# Search over strain along [111] under uniaxial stress for a target uniaxial stress of Al3Rh (Cu3Au type)

A search was made for the strain along [111] under uniaxial stress that brought the uniaxial stress of Al3Rh (Cu3Au type) to -1.9 GPa, within 0.3 GPa, using calculations with PBEsol in GPAW. The calculations were restricted to -2, -1, +1 and +2 %, and no other settings were available.

The search began at +1 %, where the result was 1.3 GPa.

The current value was too high, and because more stretching needs more tensile stress, the search turned to the side this implied. At -1 % the result was -1.7 GPa. This met the target of -1.9 GPa within the tolerance, and no further runs were made.